We ask at which biaxial strain in the (10-10) plane the minimum optical phonon frequency of Si (P6_3/mmc) reaches 140 cm⁻¹, within 1 cm⁻¹, and answer this with calculations using spline MEAM in LAMMPS. Only the settings -1, -0.5, 0, +0.5 and +1 % enter the calculations, so the answer must come from among them.

Starting at 0 %, we find 157 cm⁻¹.

We need a second point to find the direction, as the result is too high. At +0.5 %, the calculation yields 162 cm⁻¹.

The result moves away from the target. We turn to the other side, at −1 %, and obtain 140 cm⁻¹.

The value now falls within the tolerance, which ends the search after three runs.